The question is at which share of Sn replaced by Hf the volume per atom of Sn2SeS3 (P-3m1) reaches 23.862 Å³, within 0.040 Å³. I answered it with r2SCAN+D3(BJ) calculations in VASP 6.6.1. The choice is limited to 0, 25, 50, 75 and 100 %, so any answer has to be one of those.

The first run, at 100 %, gives 22.982 Å³.

Since the opening run sat at an extreme of the available settings and fell short, there is only one direction left to go. The next choice is therefore 75 %, which gives 23.390 Å³.

Fitting a straight line to the last two runs suggests 46 %. The closest setting on offer is 50 %, and the result is 23.650 Å³.

The linear estimate through the last two runs is about 30 %. Running the nearest setting, 25 %, gives 23.742 Å³.

We moved toward the target but didn't reach it, so I continued to 0 %, which gives 23.836 Å³.

That is within the tolerance, so the search stops here.